## Finding a crystal with a chosen volume per atom among crystals that contain lead

We look for a crystal among 8 crystals that contain lead whose volume per atom is 13.43 Å³, to within 0.50 Å³. Each candidate is calculated in turn with PBEsol, using GPAW 26.7.0.

The mean atomic mass of each candidate is already known and is listed in the following table.

```
candidate           mean atomic mass (u)
ZrTiPb2O6 (R3m)                       65
ZrCu2PbSe4 (Pm)                       93
Li2Pb5 (P4/mbm)                      150
Cd3PbS4 (Amm2)                        84
SnPb2TeS2 (Imm2)                     121
Pb2BiAsO6 (P4/mmm)                    79
SiPb3O8 (C2/m)                        65
BaPbO3 (Imma)                         79
```

Among crystals that contain lead, a higher mean atomic mass has mostly gone together with a larger volume per atom in earlier results. The search uses this as a guide.

The search begins with SnPb2TeS2. Its calculated volume per atom is 27.51 Å³. That is above the target, so we choose ZrTiPb2O6, whose mean atomic mass of 65 u is lower. It gives 13.30 Å³. It matches the target of 13.43 Å³ within the tolerance, and the search stops after two runs.